# The volume per atom of crystals of space group C2/m: a targeted search

The target is a volume per atom of 12.313 Å³, within 0.500 Å³, among 13 crystals of space group C2/m. The volume per atom is obtained for one candidate at a time from SevenNet-l3i5 calculations in SevenNet 0.13.0. The table below lists the candidates together with their mean atomic masses, which are already known.

| candidate | mean atomic mass (u) |
|---|---|
| SiGe4 | 63.72 |
| PdPtTe4 | 135.32 |
| GaBiO3 | 65.34 |
| MgP2O6 | 20.25 |
| W2As3 | 118.49 |
| Sr2TaRuO6 | 55.33 |
| Ti3Bi4O12 | 61.66 |
| Na2AlGaO4 | 25.84 |
| Ti3SnO8 | 32.53 |
| Al2Ga | 41.23 |
| NiCu6 | 62.85 |
| Ca2HfTeO6 | 48.22 |
| La2AlCu3O6 | 49.29 |

In earlier results for crystals of space group C2/m, the mean atomic mass and the volume per atom mostly rise together: a higher mean atomic mass goes with a larger volume per atom. This is used to select candidates.

The first candidate is Ca2HfTeO6, whose volume per atom comes out as 13.661 Å³.

The result lies above the target. Moving to a lower mean atomic mass, the next candidate is Al2Ga, at 41.23 u, and it gives 17.210 Å³.

The result for Al2Ga moved away from the target, contrary to the rule of thumb, so the mean atomic mass is evidently not the only factor. The search continues. As the value exceeds the target, the next candidate is chosen with a lower mean atomic mass. This is MgP2O6 (20.25 u), which yields 12.010 Å³.

This crystal is the one looked for, and no further candidates need to be examined.